Target: maximum zone-centre phonon frequency without LO shift of NiSi3P4 (I-42m) equal to 497.0 cm⁻¹, within 2.0 cm⁻¹. The pressure needed is found from PBE calculations in CP2K 2026.2. No settings other than 0, 2, 4 and 6 GPa can be run.

The search begins at 6 GPa, which gives 523.9 cm⁻¹.

With the first value too high and the first setting already at the edge of the range, all remaining candidates lie on one side. The run at 2 GPa followed, giving 503.9 cm⁻¹.

By a straight line through the two latest results, the target lies at about 0.6 GPa. The run at 0 GPa, nearest to it, gives 492.9 cm⁻¹.

The target of 497.0 cm⁻¹ is bracketed by the results for 0 GPa and 2 GPa, and these settings are neighbours, but both results are outside the tolerance. The search therefore ends without a setting. The closest result is 492.9 cm⁻¹, obtained with 0 GPa. A straight line between the two results gives about 0.7 GPa.

All runs described above are listed below in the order in which they were carried out.

| pressure (GPa) | max. phonon at Γ, no LO shift (cm⁻¹) |
|---|---|
| 6 | 523.9 |
| 2 | 503.9 |
| 0 | 492.9 |